Which of 12 films that contain yttrium has a surface energy of 1.78 J/m², within 0.05 J/m²? The surface energy was calculated with SevenNet-0 in SevenNet, one candidate at a time. The table lists the mean nearest-neighbour distance of the candidates, as obtained in earlier calculations.

```
candidate	crystal structure	film	mean nearest-neighbour distance (Å)
LiYGa4(11-20)	P-6m2	6.5 Å	2.721
YMgTl(10-10)	P-62m	6.5 Å	3.009
YAlO3(11-20)	R-3c	7.9 Å	1.946
YFe2Si2(100)	I4/mmm	9.8 Å	2.385
YHg(110)	CsCl type	13.0 Å	3.193
Y2HfO5(001)	Cmcm	10.9 Å	2.104
YMg(110)	CsCl type	10.8 Å	3.255
YAuGe(11-20)	P6_3mc	4.5 Å	2.797
YScAlN3(11-20)	P3m1	6.4 Å	2.005
YScN2(010)	C2/m	6.6 Å	2.131
YVRu2(110)	P4/mmm	8.7 Å	2.534
Y2Te2O(11-20)	P-6m2	4.0 Å	2.596
```

Within films that contain yttrium, the mean nearest-neighbour distance and the surface energy have mostly moved in opposite directions in earlier results: a larger mean nearest-neighbour distance, a lower surface energy. That helps decide where to look.

A first calculation for YScN2(010) yields a surface energy of 1.90 J/m². Too high, so we looked for a larger mean nearest-neighbour distance. The choice is YFe2Si2(100), whose mean nearest-neighbour distance is 2.385 Å, and the result is 1.80 J/m². That matches the target of 1.78 J/m², and the search ends with this crystal.